# Tuning the band gap of LiAlO2 (P4_12_12) through the thickness of a film with (001) faces

Target: a band gap of 3.871 eV for LiAlO2 (P4_12_12), within 0.010 eV. The thickness of a film with (001) faces is varied in LDA runs with VASP. All crystal structures had been relaxed with another method, PBEsol, before these runs. Runs are possible only at 4.7, 7.8, 11 and 14.1 Å.

A first run at 11 Å yields 3.829 eV. That is too low, and one run does not show which way to go, so a second run follows at 4.7 Å: 3.488 eV. The last step went the wrong way, so the next run is on the other side, at 14.1 Å: 3.866 eV. This is within tolerance of the target, so the search ends.